The aim here is to find the biaxial strain in the (111) plane at which the minimum direct gap of CaTe (rock salt) reaches 3.876 eV within 0.010 eV, using G0W0@PBE calculations in VASP 6.6.1. The crystal structures used here had been relaxed beforehand with PBEsol. Runs are available at -3, -2, -1 and 0 % and at no other settings, which means the setting in question can only be one of these.

At -2 %, the first value obtained is 3.784 eV.

Since the value is too low and one run cannot indicate the direction, a second calculation is carried out at -1 %, with a result of 3.880 eV. This satisfies the tolerance, and the search is complete.